**The pressure that gives LiInO (P4/mmm) a chosen lattice parameter c**

This entry records a search for the pressure at which LiInO (P4/mmm) attains a lattice parameter c of 4.3735 Å to within 0.0040 Å, using PBEsol in VASP 6.6.1. For this question the available runs cover 0, 2.5, 5, 7.5 and 10 GPa only.

At 5 GPa, the starting point, the calculation yields 4.4133 Å. The value so far is too high, and since pressure usually shortens the lattice parameters, the next setting to try is 10 GPa, which gives 4.3735 Å. This result lies within the tolerance, and the search ends.